Among 13 films with (10-10) faces, a crystal is sought whose surface energy lies within 0.1 J/m² of 3.2 J/m². The surface energy is obtained candidate by candidate from SevenNet-0 calculations in SevenNet.

Earlier calculations provide the mean nearest-neighbour distance for every candidate, as set out in the following table.

| candidate | crystal structure | film | mean nearest-neighbour distance (Å) |
|---|---|---|---|
| LiC6(10-10) | P6/mmm | 7.5 Å | 1.50 |
| HfMnGe(10-10) | P-62m | 11.3 Å | 2.56 |
| InSb(10-10) | wurtzite | 15.9 Å | 2.85 |
| TiReSi(10-10) | P-62m | 13.8 Å | 2.51 |
| CdPb2SeS2(10-10) | P-3m1 | 14.2 Å | 2.76 |
| Zr2CN(10-10) | R-3m | 3.8 Å | 2.16 |
| ZrHf2C3(10-10) | P-3m1 | 5.7 Å | 2.17 |
| In3Ni2(10-10) | P-3m1 | 7.5 Å | 2.58 |
| MoP(10-10) | NiAs type | 11.1 Å | 2.43 |
| GaCuO2(10-10) | P6_3/mmc | 5.2 Å | 1.87 |
| CaGe2(10-10) | P6_3mc | 13.8 Å | 2.69 |
| PtBi(10-10) | NiAs type | 3.8 Å | 2.82 |
| ScGaN2(10-10) | R-3m | 5.4 Å | 1.94 |

Earlier results for films with (10-10) faces show that those with a larger mean nearest-neighbour distance mostly have a lower surface energy, and this guides the choice of candidates.

The search started from TiReSi(10-10), for which the calculated surface energy is 1.9 J/m². The last result is too low, so a crystal with a smaller mean nearest-neighbour distance was taken next: ScGaN2(10-10), with a mean nearest-neighbour distance of 1.94 Å. It gave 1.2 J/m². For ScGaN2(10-10), the rule of thumb did not hold: the result moved away from the target. Evidently more than the mean nearest-neighbour distance is involved, and the search proceeds. Since the value falls short of the target, the next candidate was chosen with a smaller mean nearest-neighbour distance. This is LiC6(10-10), at 1.50 Å, and the result was 3.2 J/m². As this agrees with the target of 3.2 J/m², the crystal in question is the one sought, found after three runs.